## Search over thickness of a film with (11-20) faces for a target electron affinity of Al2CS (R3m)

This search looks for the thickness of a film with (11-20) faces at which Al2CS (R3m) reaches an electron affinity of 3.405 eV, within 0.040 eV. I ran the calculations with HSE06@PBE in GPAW. Structural relaxation was done separately, with PBE, before these runs. My runs are restricted to a fixed set of settings, namely 3.5, 6.9, 10.4 and 13.8 Å.

Starting point: 3.5 Å, result 2.737 eV. Because the first result was too low at the extreme setting, only one side of the range is left to search. I took 10.4 Å next and obtained 3.522 eV. With the target between 3.5 Å and 10.4 Å, the next run was at 6.9 Å. The result was 3.390 eV. The result lies within the tolerance of the target, so no further runs are needed.